The task is to identify which of 11 crystals that contain indium has a band gap of 1.29 eV, within 0.05 eV. The band gap is calculated with PBE+D3(BJ) in VASP, one candidate at a time. The crystal structures used in these calculations had previously been relaxed with PBEsol.

The mean atomic mass of each candidate is already known and is listed below.

```
candidate   structure  mean atomic mass (u)
InAgO           P-42m                    80
Ga2InN3        Cmc2_1                    49
InAs         wurtzite                    95
In3BrO4        P4/mmm                    61
GaInSbAs          R3m                    95
InAgSe2        P4/nmm                    95
Al2GaInN4        Pmm2                    37
AlIn2As3         Imm2                    80
AlInAsP          Pmm2                    62
AlGaInAs3        P3m1                    73
GaIn3As2P2         Cm                    78
```

Among crystals that contain indium, a higher mean atomic mass has in earlier results mostly gone with a smaller band gap, and the selection is guided accordingly.

Starting with InAs, one obtains a band gap of 0.00 eV.

As the result falls short of the target, the next candidate should have a lower mean atomic mass. Ga2InN3, at 49 u, is chosen and yields 1.06 eV.

A linear estimate from the two latest results gives a mean atomic mass of approximately 39 u. Of the candidates not yet calculated, Al2GaInN4 lies nearest at 37 u, and it yields 1.78 eV.

The screening stops here without a result. Taken together, the computed values and the selection rule indicate a mean atomic mass between 37 u and 49 u for the wanted crystal, and none of the candidates still untried lies in that range. The value closest to the target of 1.29 eV was 1.06 eV, obtained for Ga2InN3.